Among 10 sheets that contain selenium, the question is which has an electron affinity of 4.831 eV, within 0.050 eV. To answer it, candidates are calculated in turn with LDA in VASP 6.6.1. Before these calculations, the structures had been relaxed with another method, rVV10. Values of the band gap for all candidates, known from earlier calculations, are given here.

| candidate | form | band gap (eV) |
|---|---|---|
| Sb2Se3 | single layer | 0.683 |
| HfIn2Se3 | 2 layers | 0.230 |
| GeSe | 4 layers | 0.883 |
| Sc2Ge2Se5 | 2 layers | 0.842 |
| WSe2 | 3 layers | 1.095 |
| PbAs2Te2Se2 | 2 layers | 0.373 |
| Bi4Se3S3 | single layer | 0.968 |
| MoSe2 | single layer | 1.393 |
| Ge2SeS | single layer | 1.426 |
| GeSnSb4Se8 | 2 layers | 0.209 |

Earlier data on sheets that contain selenium show a tendency that helps here. Those with a larger band gap mostly have a smaller electron affinity, and the next candidate is chosen accordingly.

The first candidate is WSe2, with an electron affinity of 4.087 eV.

The result falls short, and the next choice is Sb2Se3, whose band gap of 0.683 eV is smaller. It yields 4.855 eV.

This crystal is the one that was looked for, so the search ends here.